**Solution: the strain along [0001] under uniaxial stress needed for a given density of TaNbN2 (P-6m2)**

We look for the strain along [0001] under uniaxial stress that brings the density of TaNbN2 (P-6m2) to 11.89 g/cm³, allowing a deviation of 0.01 g/cm³. Each run uses PET-OMAD-S in UPET. Runs are possible at -2, -1, 0, +1 and +2 % and at no other setting.

The search begins with a run at +1 %, which gives 11.69 g/cm³. The value so far is too low. Since stretching a crystal usually lowers its density, the next setting to try is -1 %, which gives 11.82 g/cm³. From a straight line through the two latest points, the target should be near -2.1 %. At -2 %, the nearest possible setting, we get 11.89 g/cm³. This is within the tolerance of the target, so the search ends here.